### Ionisation energy across films that contain arsenic: search for a target value

Which of 10 films that contain arsenic has an ionisation energy of 5.640 eV, within 0.030 eV? The ionisation energy is calculated with PBEsol in Quantum ESPRESSO 7.5, one candidate at a time. Listed below is the band gap for each candidate, taken from earlier calculations.

```
candidate           crystal structure                     film  band gap (eV)
Al7Sb2As5(110)                      –  14 Å, Sb at the surface          0.219
In5Sb2As3(11-20)                  R3m                    4.4 Å          1.297
Ga3AsP2(11-20)                   P3m1                    5.8 Å          0.255
AlTlAsP(11-20)                   P3m1                    8.2 Å          1.155
Al2GaAsP2(010)                   Imm2                    3.9 Å          1.853
Al2Ga2AsP2Cl3(100)                  –  10 Å, As at the surface          1.301
Al2BAs3(010)                        –  11 Å, As at the surface          0.516
Al3GaInAs5(100)                  Imm2                    8.1 Å          0.868
AlGaInAs3(100)                   Imm2                   10.3 Å          0.614
Ga5Sb3As2(11-20)                  R3m                    8.4 Å          0.685
```

The choice is guided by earlier results for films that contain arsenic: where the band gap is larger, the ionisation energy is mostly higher too.

1. First up: Al2Ga2AsP2Cl3(100), with an ionisation energy of 5.362 eV.
2. With the value too low, Al2GaAsP2(010) is tried next for its larger band gap of 1.853 eV. Result: 5.629 eV.

With a result matching 5.640 eV, this crystal is the one looked for. It took two runs.